**Finding a crystal with a chosen transverse speed of sound among crystals that contain zinc**

This entry searches 15 crystals that contain zinc for a transverse speed of sound of 2.52 km/s. A deviation of 0.08 km/s is accepted. Each candidate is calculated in turn with PBEsol in VASP.

Already known for all candidates is the mean atomic mass. It appears in the table.

\begin{tabular}{lrr}
\hline
candidate & structure & mean atomic mass (u) \\
\hline
MgZnGe2O6 & R3 & 33.1 \\
Zn2CdSe3 & I-4m2 & 80.0 \\
ZnAgPS4 & I-4 & 47.5 \\
ZnCd3Se3S & Amm2 & 83.9 \\
Zn3Pt & P-6m2 & 97.8 \\
Zn4TeSeS2 & Pmm2 & 66.5 \\
ZnCuAs & half-Heusler & 67.9 \\
MgZn2Cd3S6 & C2 & 57.1 \\
MgZn8CdO10 & P3m1 & 41.0 \\
ZnGeAs2 & I-42d & 72.0 \\
ZnCdRh4O8 & F-43m & 51.2 \\
MgZn2CdO4 & Amm2 & 41.4 \\
Y2ZnCu & Heusler & 76.7 \\
ZnFe3C & Pm-3m & 49.0 \\
Mg2ZnO3 & P2\_1/m & 27.0 \\
\hline
\end{tabular}

This search draws on earlier results for crystals that contain zinc. In those, the transverse speed of sound was mostly lower when the mean atomic mass was higher. The next candidate is chosen accordingly.

1. The calculation for MgZnGe2O6 comes first. Its transverse speed of sound is 3.82 km/s.
2. The value is too high. The search moves to a higher mean atomic mass. For Zn4TeSeS2, with 66.5 u, the result is 2.42 km/s.
3. A result that is too low calls for a lower mean atomic mass. The candidate MgZn2Cd3S6 has 57.1 u. It yields 2.25 km/s.
4. The result for MgZn2Cd3S6 moved away from the target. This runs against the rule of thumb. So the mean atomic mass is not all that counts. The search goes on. A result that is too low calls for a lower mean atomic mass. The candidate ZnCdRh4O8 has 51.2 u. It yields 2.53 km/s.

The crystal matches the target within the tolerance. No further candidates are needed.